Which of the films with (010) faces has the wanted ionisation energy

The target is an ionisation energy of 5.68 eV, within 0.09 eV, and the candidates are 15 films with (010) faces. Calculations with r2SCAN in VASP 6.6.1 are run for one of them at a time. From earlier calculations we already know the band gap of every candidate. They are collected here.

```
candidate        crystal structure    film  band gap (eV)
ScInN2(010)                   C2/m   8.1 Å          0.179
AlGaIn2P4(010)                  Cm  10.1 Å          1.399
CaC2(010)                     C2/c   6.1 Å          2.206
Al2InSb2As(010)                 Cm   6.6 Å          0.441
GaIn2SbAs2(010)                 Cm   6.4 Å          0.553
GaIn2AsP2(010)                  Cc  18.5 Å          1.318
Sc4AlN5(010)                  Immm   4.4 Å          1.205
Zn2BeTeS2(010)                Imm2   7.8 Å          1.929
CdSb(010)                     Pbca   8.3 Å          0.950
AlB2N3(010)                     Cc   8.0 Å          2.972
AlGa3As3P(010)                  Cm   6.0 Å          0.591
MgGeP2(010)                 Pna2_1   4.1 Å          1.796
NbVO5(010)                      Cm   5.6 Å          2.017
MgCd2S3(010)                  Imm2  12.2 Å          2.492
Li3Al2GaO6(010)               C2/m   4.3 Å          3.083
```

We are guided by earlier results for films with (010) faces, in which those with a larger band gap mostly show a higher ionisation energy. The search begins with CdSb(010), whose ionisation energy turns out to be 4.67 eV. That is too low, so we turn to a crystal with a larger band gap: NbVO5(010), whose band gap is 2.017 eV. It gives 6.84 eV. A straight line through the last two results puts the target at a band gap of about 1.447 eV. Of the remaining candidates, AlGaIn2P4(010) comes nearest (1.399 eV), and it gives 5.60 eV. This crystal satisfies the requirement, and we can stop after three runs.